Which of 9 crystals of four elements has a Debye temperature of 225.05 K, within 4.00 K? The Debye temperature is calculated with Stillinger-Weber in LAMMPS 22 Jul 2025, one candidate at a time. The table below lists the volume per atom of every candidate, taken from earlier calculations.

| candidate | volume per atom (Å³) |
|---|---|
| ZnCd2HgS4 (P1) | 23.589 |
| Cd6Te3Se2S (P31m) | 30.193 |
| Zn2CdSe2S (P1) | 23.360 |
| Zn2CdTe2Se (P3m1) | 28.042 |
| Zn5Hg2Te6Se (Imm2) | 28.913 |
| Cd6Te4SeS (Cm) | 31.220 |
| Zn3Cd2SeS4 (R3m) | 22.110 |
| Zn4Cd2Se3S3 (Cm) | 22.889 |
| Cd7HgTe2S6 (P3m1) | 26.905 |

Among crystals of four elements, a larger volume per atom has mostly gone with a lower Debye temperature in earlier results, and the search uses this as a guide.

We start with Cd7HgTe2S6: 261.52 K. Since the value is above the target, the next candidate has a larger volume per atom: Zn5Hg2Te6Se at 28.913 Å³, giving 190.52 K. Linear estimate from the last two results: a volume per atom of about 27.936 Å³. Nearest remaining candidate: Zn2CdTe2Se (28.042 Å³). Result: 222.91 K. With this result the crystal in question is found, after three runs.